### Progress on finding the strain along [001] under uniaxial stress that gives Sb2Te3 (Pnma) the wanted transverse strain

Our aim was to locate the strain along [001] under uniaxial stress at which Sb2Te3 (Pnma) has a transverse strain of 1.02 %, allowing a deviation of 0.10 %, and we did this through a series of PBE+D3(BJ) calculations in VASP. The set of settings we were able to run comprises -2.4, -1.2, +1.2 and +2.4 % and nothing else.

At −1.2 %, the first calculation returned 0.51 %. Since a crystal that is stretched in one direction usually shrinks across it, and the value found so far was too low, the search shifted to −2.4 %, where the result was 1.05 %. This lies within the tolerance, so the search ended here after two runs. An interpolation between the runs puts the setting for exactly 1.02 % at roughly −2.33 %.